The question here is at which biaxial strain in the (110) plane the in-plane stress of TiCrN2 (P4/mmm) reaches -19.280 GPa, to within 2.000 GPa. We answer it with PBEsol calculations in Quantum ESPRESSO 7.5. We can run calculations at -2.4, -1.2, +1.2 and +2.4 % and at no other settings.

The search begins with a run at +2.4 %, giving 13.873 GPa. So far the result is too high, and we know that more stretching needs more tensile stress. That points to +1.2 % as the next setting. It gives 7.455 GPa. On a straight line through the two most recent points, the target would be met at about -3.8 %. The closest available setting, -2.4 %, gives -19.171 GPa. This meets the target of -19.280 GPa within the tolerance, so no further runs are needed.